To identify which of 10 films with (100) faces that contain fluorine reaches an ionisation energy of 9.054 eV, within 0.200 eV, the candidates are calculated in turn with PBE in GPAW 26.7.0.

For each candidate, the band gap from earlier calculations is shown in the table.

```
candidate        crystal structure                     film  band gap (eV)
CaCdF4(100)                   Pmmn                    5.8 Å           3.65
KAlF4(100)                   I-4m2                   18.3 Å           6.10
BaSrF4(100)                 Pmn2_1                    8.0 Å           5.89
BaClF(100)                  P4/nmm                    6.6 Å           4.70
MgZnF4(100)                   Cmmm                   13.4 Å           4.32
BaZnPF(100)                 P4/nmm                    6.3 Å           0.82
Mg2Zn2ClF7(100)                  –  13 Å, Cl at the surface           1.47
RbAlF4(100)                 P4/mbm                    5.2 Å           5.78
YTeF(100)                   P4/nmm                   12.2 Å           0.94
Al4N3F3(100)                    C2                    4.1 Å           0.40
```

Earlier results for films with (100) faces that contain fluorine show that a larger band gap mostly goes with a higher ionisation energy. This is used to guide the choice. An ionisation energy of 6.995 eV is obtained for the first candidate, BaSrF4(100). As the value is too low, KAlF4(100) is calculated next, its band gap being larger at 6.10 eV. The result is 8.876 eV. The target is met by this crystal, so no further candidates are examined.